For Ge2SiN4 (Pm), the strain along [010] under uniaxial stress is varied until the transverse strain is within 0.04 % of 0.19 %. All runs use LDA in VASP 6.6.1. Calculations are available only at -2, -1, +1 and +2 %.

A first calculation at -2 % gives 0.41 %. Value so far: too high. Physically, a crystal that is stretched in one direction usually shrinks across it. The search therefore moves to -1 %, with the result 0.21 %. The result matches 0.19 % within the tolerance. The search ends after two runs.